Screening of films with (100) faces for minimum direct gap

The task is to identify which of 13 films with (100) faces has a minimum direct gap of 2.68 eV, within 0.10 eV. The minimum direct gap is calculated for one candidate at a time with PBEsol in the unnamed code.

The candidates and their mean nearest-neighbour distance, as obtained in earlier calculations, are listed in the table below.

```
candidate          crystal structure                     film  mean nearest-neighbour distance (Å)
Cu2GeSe2S(100)                Cmc2_1                    5.8 Å                               2.2691
SrCaTi2O6(100)                 I-42m                   10.8 Å                               1.9724
Cd2SeS(100)                   P4/nmm                    8.0 Å                               2.5563
BeAg2SnS4(100)                   I-4                    8.4 Å                               2.2038
Al3Ga2Sb5(100)                    C2                   14.6 Å                               2.6659
KAuS(100)                       Cmcm                    6.3 Å                               2.5784
CdSO4(100)                    Pmn2_1                    9.8 Å                               1.6093
Mg9Zn4Sn2O15(100)                  –  13 Å, Sn at the surface                               2.0429
SrBiClO2(100)                   Cmcm                    8.5 Å                               2.3818
Sc4AlN5(100)                    I4/m                    3.5 Å                               2.0400
Sr2GaSbO6(100)                  I4/m                   11.0 Å                               2.0335
Ag2GeTeS2(100)                  Imm2                    6.2 Å                               2.3462
ZrO2(100)                   P4_2/nmc                   10.8 Å                               2.0262
```

Among films with (100) faces, a larger mean nearest-neighbour distance has in earlier results mostly gone with a smaller minimum direct gap. The choice of candidates is guided accordingly.

For Sc4AlN5(100), the first candidate, the calculated minimum direct gap is 1.46 eV. The result lies below the target, so CdSO4(100) is taken next because of its smaller mean nearest-neighbour distance of 1.6093 Å. It gives 3.33 eV. Since the result exceeds the target, the next candidate should have a larger mean nearest-neighbour distance. This is SrCaTi2O6(100) (1.9724 Å), which gives 2.64 eV. This crystal meets the target of 2.68 eV within the tolerance and is the one sought.